**Strain along [001] under uniaxial stress as a means of setting the density of AlCo (CsCl type)**

Calculations with PBEsol in Quantum ESPRESSO 7.5 are used to locate the strain along [001] under uniaxial stress at which the density of AlCo (CsCl type) reaches 6.29 g/cm³ to within 0.01 g/cm³. Runs are limited to -2, -1, 0, +1 and +2 %, and no intermediate settings are available.

The initial calculation at 0 % yields 6.34 g/cm³. Physically, stretching a crystal usually lowers its density. As the value so far is too high, the next run was made with +2 %, which yields 6.29 g/cm³. The result is within the tolerance of the target value, so no further runs are needed.